# Biaxial strain in the (100) plane as a handle on the mean nearest-neighbour distance of VZn2Al (P4/mmm)

Here's the question: at which biaxial strain in the (100) plane does the mean nearest-neighbour distance of VZn2Al (P4/mmm) reach 2.6269 Å, to within 0.0030 Å? We answer it with PBEsol calculations in Quantum ESPRESSO. The runs available to us cover -3, -2, -1 and 0 %, and nothing in between.

At 0 %, the first calculation comes out at 2.6551 Å. With the value too high, and given that stretching a crystal usually moves its atoms apart, the next setting to try is -2 %. It gives 2.6289 Å. Close enough to 2.6269 Å, and the search ends after two runs.